The question here concerns SiGe (zinc blende): for what share of Ge replaced by C is its longitudinal speed of sound equal to 9.07 km/s, within 0.30 km/s? I address it with PET-OMat-S, as implemented in UPET. Calculations are available only at the following settings: 0, 25, 50, 75 and 100 %.

The first run, at 25 %, gives 6.41 km/s. As the value is too low and its dependence on the setting is not yet known, I made a second run at 0 %. It gives 6.13 km/s.

Since the last change took the value further from the target, I went to the opposite side, to 75 %, where the result is 9.27 km/s. This lies within the tolerance of the target, so I end the search here, after three runs.